# Finding the biaxial strain in the (001) plane at which HfTi3Si4 (Pmn2_1) reaches a target mean nearest-neighbour distance

We now ask at which biaxial strain in the (001) plane the mean nearest-neighbour distance of HfTi3Si4 (Pmn2_1) reaches 2.499 Å, to within 0.001 Å, and we answer this with calculations using PW91 in SIESTA 5.4.2. The calculations, however, can be carried out only at -1.5, -1, -0.5 and 0 %, so any answer has to come from among these settings.

The search opens with a run at -0.5 %, which gives 2.513 Å.

We know that stretching a crystal usually moves its atoms apart. With the current value too high, this points us toward -1.5 %, and the run there gives 2.499 Å.

Since this is within the tolerance of the target, the search ends at this point.